We search for the thickness of a film with (110) faces at which the mean nearest-neighbour distance of Sr (bcc) equals 3.956 Å within 0.002 Å, using SevenNet-l3i5 in SevenNet. Runs can only be done at 6.6, 9.9, 13.2 and 16.5 Å. Nothing in between is available.

At 6.6 Å, the first calculation yields 3.952 Å. Run 1 was at an end of the available range. The value was too low. The search continues on the one remaining side. Setting 13.2 Å gives 3.968 Å. Between 6.6 Å and 13.2 Å the value crosses the target, so 9.9 Å is tried next, giving 3.957 Å. That is close enough to the target of 3.956 Å, so the search stops here after three runs.